**Finding the biaxial strain in the (100) plane that gives Bi2Se3 (Pnma) a chosen density**

At which biaxial strain in the (100) plane does the density of Bi2Se3 (Pnma) come to 8.089 g/cm³, within 0.020 g/cm³? The following runs with PBE+D3(BJ) in VASP settle this. The workflow can run calculations only at -2, -1, 0, +1 and +2 %.

A first run at 0 % yields 7.924 g/cm³.

So far the result is too low, and stretching a crystal usually lowers its density. The search therefore moves to -1 %, on the side that corrects this, and obtains 8.005 g/cm³.

Drawing a straight line through the last two results, we expect the target near -2.0 %. We run the closest available setting, -2 %, and get 8.081 g/cm³.

With that, the target is reached within the tolerance and the workflow stops.